## Exercise: a search through crystals that contain tungsten for a chosen volume per atom

Which of 12 crystals that contain tungsten has a volume per atom of 14.99 Å³, within 0.40 Å³? We calculate the volume per atom with PBEsol in VASP, one candidate at a time. The table below lists the mean atomic mass of each candidate, which is already known.

| candidate | structure | mean atomic mass (u) |
|---|---|---|
| TiNbVWO8 | Pmmm | 42 |
| TaW | CsCl type | 182 |
| VW2CN2 | P3m1 | 76 |
| Hf2WGeO8 | P2 | 62 |
| HfTaW2Si4 | Pmmm | 105 |
| CuWO4 | P-1 | 52 |
| WGe2 | I4/mmm | 110 |
| CoNiW4 | R-3m | 142 |
| WTe2 | Pa-3 | 146 |
| TiW3Si8 | Immm | 69 |
| WSi2C3 | I-4m2 | 46 |
| ZnCdW2Se8 | P2 | 98 |

Earlier results tell us something useful here: among crystals that contain tungsten, the volume per atom is mostly larger when the mean atomic mass is higher. The choice of candidates follows this trend. Our first run is for Hf2WGeO8, which gives 13.67 Å³. The value is too low, so we choose TiW3Si8, which has a higher mean atomic mass of 69 u. The calculation gives 13.46 Å³. The result for TiW3Si8 moved away from the target, against the rule of thumb. So the mean atomic mass is not all that counts. We continue the search. Since we are below the target, we move to a higher mean atomic mass and try VW2CN2, with a mean atomic mass of 76 u. This gives 9.68 Å³. The result for VW2CN2 is further off, although the rule of thumb said otherwise. This shows that the mean atomic mass does not tell the whole story. We go on. We need a higher result, which points to a higher mean atomic mass. CoNiW4, with 142 u, gives 15.47 Å³. The value is too high, so we choose WGe2, which has a lower mean atomic mass of 110 u. The calculation gives 14.93 Å³. We are within the tolerance now, so the search stops here with this crystal after five runs.